# Finding the share of Y replaced by Hf that gives Y (hcp) a chosen density of states near the Fermi level

We want the density of states near the Fermi level of Y (hcp) to equal 1.449 states/eV per atom, within 0.040 states/eV per atom. The setting we vary is the share of Y replaced by Hf. Each run is a PBEsol calculation in VASP. Keep in mind that only a few settings are available. They are 0, 25, 50, 75 and 100 %.

At 100 %, the first calculation yields 0.879 states/eV per atom. A result that is too low at the outermost setting leaves only one direction open. The subsequent run therefore used 50 %, for which the value was 1.190 states/eV per atom. A linear estimate from the last two runs points to about 8 %. We cannot use that exact value. The closest setting is 0 %, and it gives 1.651 states/eV per atom. Draw a straight line through the last two runs. It reaches the target at about 22 %. The nearest available setting is 25 %, which gives 1.433 states/eV per atom. This value lies within the tolerance. The search ends after four runs.